## Finding the biaxial strain in the (001) plane at which Al2NiCu (P4/mmm) has a desired density

To establish the biaxial strain in the (001) plane at which the density of Al2NiCu (P4/mmm) equaled 5.919 g/cm³ to within 0.009 g/cm³, a series of PET-OMAD-S calculations was run in UPET 0.3.1. Only the settings 0, +1.5, +3 and +4.5 % were available for the calculations.

At 0 %, the initial run resulted in 5.965 g/cm³.

The result was too high, so the next setting was taken on the side indicated by the relation that stretching a crystal usually lowers its density. +1.5 % was then calculated, giving 5.920 g/cm³. This met the target of 5.919 g/cm³ within the tolerance, completing the search after two runs.